This section looks for the biaxial strain in the (010) plane at which Pd3Bi2Se2 (C2/m) has a volume per atom of 22.04 Å³. A deviation of 0.03 Å³ is allowed. The calculations use PBEsol in VASP. The set of possible settings is 0, +1, +2 and +3 %, and no others can be run.

The search begins at 0 %. Here the result is 21.34 Å³. So far the result is too low. Since stretching a crystal usually gives it more volume, the next setting should be +2 %. The run with +2 % gives 21.78 Å³. A straight line through the last two runs reaches the target at about +3.2 %. The nearest available setting is +3 %. It gives 22.04 Å³. This value is close enough to 22.04 Å³. No further runs are needed.